## TiSi5C6 (P3m1): the strain along [11-20] under uniaxial stress that gives the wanted volume per atom

The aim is a volume per atom of 10.921 Å³ for TiSi5C6 (P3m1), within 0.007 Å³. The strain along [11-20] under uniaxial stress required is searched for with PET-OMat-S in UPET 0.3.1. Calculations are available for -1, -0.5, 0, +0.5 and +1 % only.

The search is started at +1 %, which gives 11.027 Å³. The result is too high, and stretching a crystal usually gives it more volume. The next setting is therefore 0 %, for which 10.956 Å³ is obtained. A linear estimate from the last two runs places the target at about -0.49 %, so the nearest available setting, -0.5 %, is used. It gives 10.919 Å³. The target is thus met within the tolerance after three runs.

The runs are summarised in the following table, in the order in which they were carried out.

| strain (%) | volume per atom (Å³) |
|---|---|
| 1 | 11.027 |
| 0 | 10.956 |
| -0.5 | 10.919 |